Which of 10 crystals of three elements has an elastic constant C11 of 51.0 GPa, within 4.0 GPa? We calculate the elastic constant C11 for one candidate at a time with vdW-DF-cx in SIESTA 5.4.2.

The table lists the volume per atom of each candidate from earlier calculations.

| candidate | structure | volume per atom (Å³) |
|---|---|---|
| GeSnO2 | P4mm | 15.994 |
| Li2InPt | F-43m | 16.125 |
| Zn2NCl | P3m1 | 16.509 |
| Ga4AsN3 | P-43m | 14.298 |
| GePbO2 | P4mm | 16.298 |
| CsSnBr3 | cubic perovskite | 39.845 |
| Pb2SeS | R-3m | 27.928 |
| Pb4Bi2O | I4/mmm | 29.385 |
| Sn2SeS | R-3m | 26.084 |
| Ta2VC3 | P-6 | 11.072 |

The search relies on a rule for crystals of three elements. From earlier results, those with a larger volume per atom mostly show a lower elastic constant C11.

The first candidate is Ga4AsN3. Its elastic constant C11 comes out as 176.5 GPa.

This is too high. So a crystal with a larger volume per atom is next: Pb4Bi2O, with 29.385 Å³. It gives 88.0 GPa.

Above the target, so we move to a larger volume per atom. CsSnBr3 has 39.845 Å³ and gives 53.6 GPa.

The search is complete. This is the crystal it was looking for.